The search covers 12 films that contain antimony, looking for a surface energy of 0.68 J/m² with a tolerance of 0.04 J/m². Each candidate is calculated separately with PBEsol in Quantum ESPRESSO 7.5.

Earlier calculations give the mean nearest-neighbour distance of each candidate, listed in the table below.

| candidate | crystal structure | film | mean nearest-neighbour distance (Å) |
|---|---|---|---|
| ZnSnSb2(001) | P-4m2 | 4.7 Å | 2.88 |
| SbO2(001) | C2/c | 6.5 Å | 1.96 |
| B3Sb2As(100) | Imm2 | 5.4 Å | 2.10 |
| MnSb(10-10) | NiAs type | 10.3 Å | 2.67 |
| GaInSb2(11-20) | P3m1 | 8.9 Å | 2.68 |
| GaInSbN(11-20) | R3m | 5.8 Å | 2.13 |
| Ge2Sb2Te5(010) | Cm | 9.0 Å | 2.79 |
| VGe2Sb(11-20) | R3m | 5.4 Å | 2.51 |
| Ga2In2SbAs3(010) | Cm | 4.2 Å | 2.49 |
| CrPdSb2(10-10) | P-3m1 | 7.1 Å | 2.67 |
| NaZnSb(100) | P4/nmm | 6.6 Å | 2.80 |
| KSbO3(11-20) | R-3 | 8.1 Å | 2.09 |

Within films that contain antimony, those with a larger mean nearest-neighbour distance have mostly shown a lower surface energy in earlier results, and the selection follows this rule. Calculation starts with GaInSb2(11-20), whose surface energy comes out at 0.39 J/m². Since the result falls short of the target, the next choice is Ga2In2SbAs3(010), whose mean nearest-neighbour distance of 2.49 Å is smaller. It yields 0.40 J/m². A value that is too low calls for a smaller mean nearest-neighbour distance, so GaInSbN(11-20), whose mean nearest-neighbour distance is 2.13 Å, is calculated next, giving 0.49 J/m². With the result below the target, the search moves to a smaller mean nearest-neighbour distance and takes SbO2(001) (1.96 Å), which gives 1.23 J/m². The last two results, taken along a straight line, suggest a mean nearest-neighbour distance of roughly 2.09 Å. Among the candidates left, KSbO3(11-20) with 2.09 Å is the closest match and gives 0.71 J/m². After five runs, KSbO3(11-20) gives 0.71 J/m² and meets the target.